The question here is which of 13 crystals of space group Pmma that contain silicon has a density of states near the Fermi level of 0.47 states/eV per atom, within 0.02 states/eV per atom, where the density of states near the Fermi level is calculated with PBE in VASP 6.6.1 one candidate at a time. The table below collects the volume per atom for every candidate, taken from earlier calculations.

| candidate | volume per atom (Å³) |
|---|---|
| Hf2SiGe | 20.53 |
| Si3Sn | 23.72 |
| SiSn | 27.67 |
| Pt2SiGe | 15.63 |
| HfIrSi2 | 15.99 |
| HfCoSi2 | 14.97 |
| Si3C | 15.77 |
| Pd2SiGe | 15.32 |
| HfRuSi2 | 15.67 |
| Co2SiGe | 12.20 |
| TiPtSi2 | 14.98 |
| HfPdSi2 | 16.32 |
| HfPtSi2 | 16.35 |

The choice is guided by a pattern seen in earlier results for crystals of space group Pmma that contain silicon: a larger volume per atom mostly comes with a lower density of states near the Fermi level. A first calculation for TiPtSi2 gives a density of states near the Fermi level of 0.52 states/eV per atom. The target lies below this value. The next crystal should have a larger volume per atom, and HfRuSi2, at 15.67 Å³, is chosen. Its result is 0.55 states/eV per atom. With HfRuSi2 the value moved the wrong way, so factors other than the volume per atom must play a part. The search goes on. Because the result is too high, we choose HfPdSi2 next, whose volume per atom of 16.32 Å³ is larger. Its value is 0.48 states/eV per atom. This crystal therefore fulfils the search, which ends after three runs.